Search among films that contain sulfur for a crystal with the wanted surface energy

We are looking for a crystal with a surface energy of 0.875 J/m², give or take 0.050 J/m², among 10 films that contain sulfur. Each candidate is calculated in turn with r2SCAN, using VASP.

The table below gives the mean nearest-neighbour distance of every candidate, taken from earlier calculations.

| candidate | crystal structure | film | mean nearest-neighbour distance (Å) |
|---|---|---|---|
| Mg3Se2S(11-20) | P3m1 | 4.1 Å | 2.4180 |
| TlS(101) | I4/mcm | 5.1 Å | 2.6923 |
| Zn2CdS3(100) | Cmc2_1 | 11.9 Å | 2.3240 |
| Pd4S(001) | P-42_1c | 8.3 Å | 2.2922 |
| NaLuS2(11-20) | R-3m | 5.8 Å | 2.6415 |
| Cd3SeS2(110) | Cmc2_1 | 18.8 Å | 2.5425 |
| NbS(11-20) | WC type | 8.2 Å | 2.4858 |
| CdHgS2(11-20) | R3m | 8.3 Å | 2.4865 |
| Cd3Se2S(010) | Cmc2_1 | 7.4 Å | 2.5327 |
| K2S(111) | antifluorite | 4.2 Å | 3.2081 |

Among films that contain sulfur, a larger mean nearest-neighbour distance has mostly gone with a lower surface energy in earlier results. The search uses this as a guide. A first run on TlS(101) returns a surface energy of 0.233 J/m². That is too low, so a crystal with a smaller mean nearest-neighbour distance is next: Zn2CdS3(100), whose mean nearest-neighbour distance is 2.3240 Å. It gives 0.464 J/m². Since that is too low, Pd4S(001) is run next for its smaller mean nearest-neighbour distance (2.2922 Å). It gives 1.387 J/m². Search ended with nothing in range. To reach 0.875 J/m², the crystal would need a mean nearest-neighbour distance somewhere between 2.2922 Å and 2.3240 Å, judging by the results so far and the rule we have followed. No untried candidate falls there. Best result: 0.464 J/m², for Zn2CdS3(100).